# The minimum direct gap of PtSnSe4 (P2/m) as a function of biaxial strain in the (100) plane: locating a target value

The aim here is to find the biaxial strain in the (100) plane at which the minimum direct gap of PtSnSe4 (P2/m) comes to 0.95 eV, within 0.01 eV. Each step is an r2SCAN+rVV10 calculation run in VASP 6.6.1. Structural relaxation was carried out earlier with r2SCAN+D3(BJ) and not repeated for these calculations. Since calculations could be done at -0.5, 0, +0.5 and +1 % only, the question must be answered among these values.

The search opens with a run at 0 %, which gives 0.86 eV. The result lies below the target, and the direction is not yet known, so we add a run at +1 %. It gives 0.70 eV.

Drawing a straight line through the last two results, we expect the target near -0.56 %. We therefore run at -0.5 %, the closest available setting, and obtain 0.95 eV. That is close enough to 0.95 eV, and the search stops after three runs.